## Candidates among point defects in crystals that contain sulfur with a prescribed change in volume per atom

Among 15 point defects in crystals that contain sulfur, a crystal with a change in volume per atom of 1.2 %, within 0.2 %, is sought. Calculations with PBE+D3(BJ) in the unnamed plane-wave code are carried out for one candidate after another.

Listed below, for each candidate, is the distance to the site's neighbours as obtained in earlier calculations.

```
candidate	crystal structure	defect	mean distance to neighbours (Å)
Nb2SeS3	P3m1	8.33% Ta	2.52
In4TeSeS2	P3m1	Bi-doped, cell of 32 atoms	2.89
WMo3Se6S2	Cm	Bi-doped, cell of 24 atoms	2.71
HfS2	CdI2 type	In-doped, cell of 27 atoms	2.63
Nb2W2Se3S5	P3m1	I-doped, cell of 36 atoms	2.79
NbWS4	P-6m2	Cl-doped, cell of 24 atoms	2.48
HfNbSnS6	P3m1	Zr-doped, cell of 36 atoms	2.54
TaSnSe2S2	Pm	As-doped, cell of 24 atoms	2.69
Ti4Se7S	Pm	As-doped, cell of 48 atoms	2.53
GaS	P6_3mc	P-doped, cell of 48 atoms	2.30
Hf2Te2SeS	Cm	Br-doped, cell of 24 atoms	2.78
Ti2Se3S	P3m1	I-doped, cell of 24 atoms	2.78
W3MoS8	P-6m2	Sc-doped, cell of 48 atoms	2.47
VWSeS3	P3m1	Br-doped, cell of 24 atoms	2.54
Pt2TeSe2S	P3m1	11.1% Cl	2.55
```

A trend known from earlier results for point defects in crystals that contain sulfur was used: a larger distance to the site's neighbours mostly goes with a larger change in volume per atom.

As-doped TaSnSe2S2 is calculated first. A change in volume per atom of 0.4 % is obtained.

A crystal with a larger distance to the site's neighbours is required, as the last value is too low. Br-doped Hf2Te2SeS, whose distance to the site's neighbours is 2.78 Å, yields 0.7 %.

Since the value is too low, a candidate with a larger distance to the site's neighbours is chosen. I-doped Nb2W2Se3S5 (2.79 Å) gives 1.3 %.

The target 1.2 % is thereby met, so this crystal was taken as the one looked for.